## Finding the biaxial strain in the (001) plane that gives K2PdCl4 (P4/mmm) a chosen mean nearest-neighbour distance

Task: find the biaxial strain in the (001) plane at which K2PdCl4 (P4/mmm) has a mean nearest-neighbour distance of 2.574 Å, give or take 0.001 Å. Each run uses r2SCAN in VASP. Calculations can be run at -0.75, 0, +0.75 and +1.5 %, and at no other setting.

Run one, at 0 %, returns 2.578 Å. So far the value is too high. Since stretching a crystal usually moves its atoms apart, the search moves to -0.75 %. The result is 2.574 Å. That is close enough to 2.574 Å. The search stops after two runs.